### Screening crystals that contain bismuth by maximum zone-centre phonon frequency without LO shift

Here we search 15 crystals that contain bismuth for a maximum zone-centre phonon frequency without LO shift of 264.3 cm⁻¹, to within 20.0 cm⁻¹. Each candidate is calculated in turn with PBEsol, using VASP 6.6.1. For every candidate, earlier calculations provide the volume per atom, listed below.

\begin{tabular}{lrr}
\hline
candidate & structure & volume per atom (Å³) \\
\hline
RbBiTe2 & R-3m & 37.80 \\
CuBi & NiAs type & 20.79 \\
LiBiO3 & R-3 & 12.45 \\
Mg3BiAs2P & P-6m2 & 29.23 \\
CaPb2Bi2 & P-3m1 & 34.75 \\
CsMo2BiO8 & P-3m1 & 21.79 \\
KBiS2 & R-3m & 26.60 \\
Al2GaBi2P & Imm2 & 27.46 \\
YIn2BiO6 & P-3m1 & 14.60 \\
TlBiSe2 & R-3m & 28.78 \\
In4BiP3 & P-43m & 28.19 \\
GaNi2Bi & Pmc2\_1 & 15.87 \\
Cs2AgBiCl6 & Fm-3m & 30.40 \\
In2BiAs & P-4m2 & 32.83 \\
NaBiSeS & R3m & 24.88 \\
\hline
\end{tabular}

Earlier results for crystals that contain bismuth show that those with a larger volume per atom mostly have a lower maximum zone-centre phonon frequency without LO shift, which helps guide the choice.

Candidate one is CsMo2BiO8, and it gives 940.7 cm⁻¹. That is too high, so a crystal with a larger volume per atom is next: RbBiTe2, whose volume per atom is 37.80 Å³. It gives 129.1 cm⁻¹. By a straight line through the two latest points, the target corresponds to a volume per atom of about 35.13 Å³. We pick CaPb2Bi2, at 34.75 Å³, and get 117.8 cm⁻¹. The value for CaPb2Bi2 drifted away from the target despite its volume per atom. So volume per atom is not all that matters, and the search carries on. Since the value falls short, we turn to Cs2AgBiCl6, with a smaller volume per atom of 30.40 Å³. The result is 273.8 cm⁻¹. That is a match, which ends the search after four runs.